Which of 13 crystals that contain oxygen had a band gap of 3.49 eV, within 0.30 eV? To find out, we calculated the band gap of one candidate at a time, using r2SCAN+D4 in the unnamed code. To guide the search, we used the mean atomic mass, which was already known for all candidates. The table below gives it.

| candidate | mean atomic mass (u) |
|---|---|
| CaFeSi2O6 (C2/c) | 25 |
| HgCr2O4 (spinel) | 53 |
| BeO (wurtzite) | 13 |
| SnO2 (P4_2/mnm) | 50 |
| SrO (CsCl type) | 52 |
| Ag2O (Pn-3m) | 77 |
| Ga2O3 (corundum) | 37 |
| K2CO3 (C2/c) | 23 |
| B2O3 (P3_121) | 14 |
| AgNO3 (R3m) | 34 |
| Cu2O (Pn-3m) | 48 |
| AgNO3 (R3c) | 34 |
| TiO2 (Pbca) | 27 |

Our choice was guided by earlier results for crystals that contain oxygen. In those, a higher mean atomic mass had mostly come with a smaller band gap.

The search started with Ag2O. The calculation gave 0.26 eV.

Since the value was too low, the next candidate needed a lower mean atomic mass. We took SrO (52 u), which gave 3.31 eV.

Since this matched the target of 3.49 eV closely enough, we had found the crystal we wanted.